Our question: which of 11 crystals that contain tellurium has an effective hole mass of 4.5 mₑ, within 0.1 mₑ? We calculate the effective hole mass for one candidate at a time, with LDA in GPAW with local orbitals. A note on structures. These were relaxed with r2SCAN+D3(BJ) before the calculations here. Before we start, here is the band gap of each candidate, taken from earlier calculations.

```
candidate            band gap (eV)
TeH2O4 (P2_12_12_1)            1.6
Bi6Te7Se2 (C2/m)               0.4
Sc3SbTe4Se2 (Pm)               0.5
TeI2 (rutile)                  0.6
Bi2Sb2TeSe2S3 (Pm)             0.3
Ga4TeSe3 (P2/m)                0.5
TeCl2 (rutile)                 0.6
Sc6Te7Se2 (C2/m)               0.6
Bi2As4Te8Se (Cm)               0.4
Ga3SbTe4Se2 (Pm)               0.4
TeBr2 (rutile)                 0.5
```

In earlier results for crystals that contain tellurium, band gap and effective hole mass mostly rise together. So we pick candidates by their band gap.

Our first calculation is for TeI2. It gives 0.6 mₑ.

With the result below the target, the search moved to TeH2O4, whose band gap is larger at 1.6 eV, and obtained 4.5 mₑ.

We have found the crystal we were looking for. The search is over.